Setting the biaxial strain in the (010) plane to reach a chosen effective hole mass in SbSBr (Pnma)

The aim is to find the biaxial strain in the (010) plane that gives SbSBr (Pnma) an effective hole mass of 0.796 mₑ, to within 0.009 mₑ. We run calculations with PBE+D3 in CP2K 2026.2 to find it. The crystal structures were relaxed with PBE+D3(BJ) before these calculations. The runs are limited to -2, -1, 0, +1 and +2 %.

We begin with a run at 0 %. It gives 0.667 mₑ.

This is below the target. We cannot yet tell which way to move. A second run at +1 % gives 0.733 mₑ.

Fitting a straight line to the last two runs, we expect the target at about +2.0 %. We run at +2 %, as close as we can get. The result is 0.794 mₑ.

That is close enough to the target of 0.796 mₑ. The search stops here.